### A search among films with (11-20) faces that contain oxygen for a chosen surface energy

The question was which of 10 films with (11-20) faces that contain oxygen has a surface energy of 1.203 J/m², within 0.040 J/m². The surface energy had to be calculated with PBE in the unnamed plane-wave code for one candidate at a time.

The following table gives the mean nearest-neighbour distance of the candidates, taken from earlier calculations.

| candidate | crystal structure | film | mean nearest-neighbour distance (Å) |
|---|---|---|---|
| Ga2O3(11-20) | R-3 | 5.1 Å | 1.8551 |
| Li2TaSbO6(11-20) | R-3 | 7.8 Å | 1.9249 |
| RuBiO3(11-20) | R3c | 11.6 Å | 2.0739 |
| AlGaO3(11-20) | R-3 | 9.9 Å | 1.8640 |
| KSbO3(11-20) | R-3 | 5.5 Å | 2.0747 |
| La2ScFeO6(11-20) | P-6m2 | 3.8 Å | 1.9867 |
| Al2O3(11-20) | R-3c | 7.2 Å | 1.8317 |
| Ga2CO(11-20) | P3m1 | 10.0 Å | 1.9464 |
| LiNbO3(11-20) | R3c | 7.8 Å | 1.8775 |
| AlInO3(11-20) | R3c | 10.4 Å | 1.9222 |

The search was guided by a trend seen in earlier results for films with (11-20) faces that contain oxygen, namely that a larger mean nearest-neighbour distance mostly comes with a lower surface energy.

The first candidate was La2ScFeO6(11-20), for which the surface energy came out as 0.562 J/m². As the value was too low, I moved to AlGaO3(11-20), whose mean nearest-neighbour distance of 1.8640 Å is smaller. It gave 1.556 J/m². Joining the last two results by a straight line suggests a mean nearest-neighbour distance of about 1.9076 Å. I took AlInO3(11-20) (1.9222 Å), the nearest of those left, and obtained 1.191 J/m². This is the crystal sought. The search took three runs in total.